### Finding the pressure at which CuAu2Sn (Heusler) reached the Fermi velocity we wanted

We used Quantum ESPRESSO with WC to work out which pressure gave CuAu2Sn (Heusler) a Fermi velocity of 9.28 ×10⁵ m/s, allowing 0.02 ×10⁵ m/s either way. We did not relax the structures in these runs. That had been done beforehand with r2SCAN. Only the settings 0, 2, 4 and 6 GPa are admissible for the calculations.

We started at 0 GPa and got 8.97 ×10⁵ m/s.

That first run, at the outermost setting, gave a value that was too low. Nothing lay past it, so we went the other way to 4 GPa, and the result was 9.27 ×10⁵ m/s. This was close enough to 9.28 ×10⁵ m/s, so no further runs were needed.